This search looks among 12 crystals of three elements for a band gap of 4.483 eV within 0.200 eV. Candidates are taken one by one, and each is calculated with MS2 in GPAW. The structures were not relaxed with the method used for these calculations. They come from an earlier relaxation with LDA. Each candidate is listed with its mean atomic mass, which is known beforehand.

\begin{tabular}{lrr}
\hline
candidate & structure & mean atomic mass (u) \\
\hline
Tl2BiSb & P-4m2 & 184.88 \\
HfGeO4 & Cmmm & 52.52 \\
GaIn3Te4 & I422 & 115.57 \\
Zn2SeS & R3m & 60.45 \\
GaInTe2 & R-3m & 109.94 \\
KLaO2 & R-3m & 52.50 \\
GaSiGe2 & P2 & 60.77 \\
CaClF & P4/nmm & 31.51 \\
RbLaO2 & R-3m & 64.09 \\
Zn2SeS & P-4m2 & 60.45 \\
Zn4SeS3 & P-43m & 54.58 \\
NaLaO2 & R-3m & 48.47 \\
\hline
\end{tabular}

Earlier results for crystals of three elements show that those with a higher mean atomic mass mostly have a smaller band gap, and we use this to guide the choice.

The first candidate is RbLaO2, and its band gap comes out as 3.579 eV. The result lies below the target, so we pick NaLaO2, whose mean atomic mass of 48.47 u is lower. Its result is 4.438 eV. With this result inside the tolerance, the search stops here, after two runs.